## Finding the share of Zn replaced by Li that gives Zn2SeS (P3m1) a desired lattice parameter a

To find out which share of Zn replaced by Li gives Zn2SeS (P3m1) a lattice parameter a of 3.917 Å, within 0.003 Å, we carry out a series of PBE calculations in Quantum ESPRESSO 7.5. Calculations are available only at the following settings: 0, 5.56, 12.5 and 25 %.

A first calculation at 0 % yields 3.942 Å. Starting at the limit of the range, the first run gave too high a value. The remaining settings all lie on one side of it. Of these, 5.56 % comes next. Its run gives 3.929 Å.

Drawing a straight line through the two most recent results, the target lies at roughly 10.7 %. At the nearest setting, 12.5 %, the result is 3.915 Å. The result lies within the tolerance of the target value, so no further runs are needed.